### Crystals that contain magnesium screened for minimum direct gap

Which of 12 crystals that contain magnesium has a minimum direct gap of 6.97 eV within 0.10 eV? Candidates are calculated one after the other with G0W0@PBE in ABINIT 10.8.3. Structures were taken from a prior relaxation with PBE+D3(BJ). Known values of the mean atomic mass for all candidates are given in the following table.

```
candidate          mean atomic mass (u)
MgHgCl4 (P-4m2)                   61.12
MgH2O2 (P-3m1)                    11.66
MgCl2 (Pmma)                      31.74
MgCl2 (P-4m2)                     31.74
MgCl2 (CdI2 type)                 31.74
Mg2BrCl3 (P3m1)                   39.14
MgCdPI (P3m1)                     73.65
MgIBr (P3m1)                      77.04
MgCl2 (Cmcm)                      31.74
MgCdCl4 (P2/m)                    46.42
MgBr2 (CdI2 type)                 61.37
MgI2 (CdI2 type)                  92.70
```

In earlier results for crystals that contain magnesium, mean atomic mass and minimum direct gap mostly change in opposite directions. Candidates are chosen accordingly.

MgCdCl4 is calculated first and gives 6.13 eV. Since the value is below the target, MgCl2 (Pmma) is chosen next for its lower mean atomic mass of 31.74 u. It yields 7.05 eV. The result matches the target, which identifies this crystal as the one sought and ends the search.